The search covers 16 films that contain sulfur. Sought: an ionisation energy of 6.624 eV within 0.070 eV, calculated with LDA in CP2K, one candidate per run. Geometries come from an earlier relaxation with PBE. Candidates and their band gap from prior calculations:

```
candidate,crystal structure,film,band gap (eV)
Na2S(010),Pnma,8.6 Å,1.70
Na2Bi2TeS3(010),Cm,8.3 Å,1.46
PbS(10-10),P6_3mc,10.7 Å,0.64
Mg6Te2SeS3(10-10),P31m,6.4 Å,2.44
TiSnS4(110),Imma,5.1 Å,0.67
Zn4TeSeS2(010),Cm,6.1 Å,1.98
InAgS2(11-20),R-3m,3.8 Å,2.61
Ga2SeS2(100),Imm2,3.7 Å,2.31
Sc4Se2SO3(100),C2,4.4 Å,1.58
Na2SO4(001),Fddd,12.5 Å,4.42
In2CS(11-20),R3m,3.8 Å,0.96
ZnCdSeS(11-20),P3m1,8.2 Å,1.68
ZnS(11-20),R3m,7.7 Å,2.41
Cd3TeSeS(010),Cm,6.6 Å,1.46
AlGaS3(001),C2/m,6.9 Å,1.67
Cd4HgS5(11-20),R3m,4.2 Å,1.82
```

Earlier results for films that contain sulfur show that a larger band gap mostly goes with a higher ionisation energy. This guides the choice of the next candidate.

The first candidate, Na2Bi2TeS3(010), gives 4.987 eV. Being below the target, this result points to a crystal with a larger band gap. Na2SO4(001), whose band gap is 4.42 eV, gives 7.140 eV. Since the value is above the target, InAgS2(11-20) follows, with its smaller band gap of 2.61 eV. It gives 6.629 eV. This crystal is the one sought. Search complete.